Screening of crystals that contain gallium for a target minimum direct gap

Sought: which of 12 crystals that contain gallium has a minimum direct gap of 1.12 eV, within 0.04 eV. The minimum direct gap is calculated with PBE+D3 in CP2K 2026.2, one candidate at a time.

The candidates and their volume per atom, taken from earlier calculations:

```
candidate,structure,volume per atom (Å³)
Ga4AsP3,Amm2,21.27
GaInSe2,P3m1,27.74
GaInSe2,P6_3mc,27.64
AlGaInP3,P3m1,22.35
CaGaSiH,P3m1,16.86
AgGaS2,I-42d,21.45
AlGa2InS6,Cm,20.30
GaInS2,R3m,24.19
Al3Ga4As6P,I-4m2,22.98
GaN,NiAs type,9.91
Ga3As2P,P3m1,22.47
LuGaAsP,Pmm2,26.08
```

Earlier results for crystals that contain gallium show that those with a larger volume per atom mostly have a smaller minimum direct gap. This was used to guide the choice. The search starts with GaInSe2 (P3m1), for which a minimum direct gap of 0.30 eV is obtained. The result is too low, so a crystal with a smaller volume per atom is taken next: CaGaSiH, with 16.86 Å³. It gives 1.32 eV. The last two results, joined by a straight line, point to a volume per atom of about 18.99 Å³. Nearest among those left is AlGa2InS6 (20.30 Å³), which gives 1.22 eV. A straight line through the last two results puts the target at a volume per atom of about 23.74 Å³. Of those left, GaInS2 comes nearest (24.19 Å³) and gives 0.83 eV. From a straight line through the two latest results, a volume per atom of about 21.30 Å³ is expected to meet the target. Ga4AsP3, with 21.27 Å³, is nearest among the remaining ones. Result: 1.13 eV. With this, a crystal matching the target of 1.12 eV is identified. The search ends here.